To find the biaxial strain in the (001) plane that brings the density of states near the Fermi level of MnAl (CsCl type) to 1.02 states/eV per atom (within 0.01 states/eV per atom), I ran a series of PBEsol calculations with the unnamed plane-wave code. Only the following settings are available for the runs: 0, +0.8, +1.6 and +2.4 %.

Starting at 0 %, the run gives 1.04 states/eV per atom. Too high on the first try, and that try was already at one end of the range. So the remaining candidates all lie on one side, and the next run uses +0.8 %, giving 1.02 states/eV per atom. That meets the target within the tolerance, and the search ends here.